# Biaxial strain in the (10-10) plane and the mean nearest-neighbour distance of TiOsP (P-62m)

The target is a mean nearest-neighbour distance of 2.41 Å for TiOsP (P-62m), within 0.01 Å. To find the biaxial strain in the (10-10) plane that gives it, runs with r2SCAN in VASP were made. For this search, the permitted settings are -3, -2, -1 and 0 % and no others.

A first run at 0 % results in 2.45 Å. Because stretching a crystal usually moves its atoms apart, a value that is too high calls for a move toward -2 %. The run there gives 2.43 Å. Right direction, not far enough. Going further, to -3 %, gives 2.41 Å. That is close enough to 2.41 Å, so the search stops after three runs.